# Volume per atom of RbVCrO6 (Imma) as a function of pressure

Problem: at which pressure does the volume per atom of RbVCrO6 (Imma) reach 12.49 Å³, within 0.03 Å³? Calculations with r2SCAN+rVV10 in the unnamed plane-wave code answer this. Admissible settings: 0, 2, 4 and 6 GPa. No intermediate values can be computed.

The search begins at 0 GPa, where the value is 12.83 Å³.
The value so far is too high. Since pressure lowers the volume per atom, the next run uses 2 GPa. It gives 12.65 Å³.
The linear estimate from the last two runs is about 3.8 GPa. The next run is at the nearest setting, 4 GPa, and gives 12.48 Å³.
This meets the target 12.49 Å³ within the tolerance. The search ends, having taken three runs.